At which pressure does the density of ZrTi2Pb3O9 (Cmmm) reach 8.207 g/cm³, within 0.020 g/cm³? We answer this with r2SCAN calculations in the unnamed plane-wave code. Only the settings 0, 2, 4, 6 and 8 GPa are admissible for the calculations.

At 0 GPa, the initial calculation yields 8.123 g/cm³. 4 GPa is chosen next because the value is too low and pressure raises the density. This run gives 8.307 g/cm³. A straight line through the last two runs reaches the target at about 1.8 GPa. The nearest available setting, 2 GPa, gives 8.217 g/cm³. The run at 2 GPa gives 8.217 g/cm³, which meets the target of 8.207 g/cm³ after three runs.